## Screening films with (100) faces that contain oxygen for a specified ionisation energy

Of 14 films with (100) faces that contain oxygen, which reaches an ionisation energy of 6.843 eV, within 0.100 eV? Calculations with HSE06@PBE in GPAW 26.7.0 answer this, one candidate at a time. Structures were relaxed beforehand with PBEsol. The band gap of each candidate, known from earlier calculations, is listed below.

```
candidate	crystal structure	film	band gap (eV)
LiInO2(100)	I4_1/amd	4.3 Å	3.196
HfGeO4(100)	Cmmm	13.1 Å	2.934
GeO2(100)	Pbcn	8.7 Å	3.415
TaNO(100)	C2/m	18.6 Å	3.642
MgZnGe3O8(100)	–	10 Å, Zn at the surface	5.013
YTaO4(100)	P2_1	10.2 Å	4.854
Si5S2O8(100)	–	10 Å, S at the surface	1.659
Zr2SO3(100)	–	10 Å, S at the surface	2.540
ZrO2(100)	P4_2/nmc	5.4 Å	4.427
In2O3(100)	Pbcn	16.0 Å	2.184
Hf3S2O4(100)	–	8 Å, S at the surface	2.659
TaAlO4(100)	C2/m	11.6 Å	5.881
Ta2O5(100)	Pmmn	5.8 Å	4.236
Nb2SeCO2(100)	P2_1	10.9 Å	1.569
```

Among films with (100) faces that contain oxygen, those with a larger band gap have mostly had a higher ionisation energy in earlier results, and the search uses this. First candidate: GeO2(100). Its ionisation energy comes out as 9.759 eV. Too high. Next is a crystal with a smaller band gap: Nb2SeCO2(100), at 1.569 eV. It gives 6.802 eV. This meets the target within the tolerance, so the search ends here with this crystal.